The question here is at which biaxial strain in the (0001) plane the volume per atom of Ti3SiC2 (P6_3/mmc) reaches 12.23 Å³, within 0.03 Å³. I answered it with PBE calculations in Quantum ESPRESSO. Only a fixed set of settings could be run, namely -1.6, -0.8, 0, +0.8 and +1.6 %.

My first calculation was made at 0 % and gave 12.08 Å³. The last result was too low, and because stretching a crystal usually gives it more volume, the following run used +1.6 %. It returned 12.36 Å³. A straight line through the last two runs reaches the target at about +0.86 %. The nearest available setting is +0.8 %, and it gave 12.22 Å³. This falls within the tolerance, and the search was complete.